The question was which of these 11 crystals of space group Fm-3m has a transverse speed of sound of 3.44 km/s, give or take 0.07 km/s. I ran the candidates one by one with LDA in the unnamed code. These are the known mean atomic masses of the candidates:

| candidate | mean atomic mass (u) |
|---|---|
| LiPd7 | 94.0 |
| BaSrHf2O6 | 67.8 |
| Zn6SnO8 | 42.6 |
| BaLaFe2O6 | 48.4 |
| BaLaTi2O6 | 46.8 |
| BaSrNb2O6 | 50.7 |
| CaSiF6 | 22.8 |
| CoPt7 | 178.1 |
| LiAg7 | 95.3 |
| LiPt7 | 171.6 |
| BaLaZr2O6 | 55.5 |

The choice follows a trend seen for crystals of space group Fm-3m: where the mean atomic mass is higher, the transverse speed of sound is mostly lower.

The first run was for LiPd7. It gave a transverse speed of sound of 2.36 km/s.

That is too low, so I picked a crystal with a lower mean atomic mass: CaSiF6, at 22.8 u. It gave 3.42 km/s.

That matches 3.44 km/s within the tolerance. This is the one. It took two runs.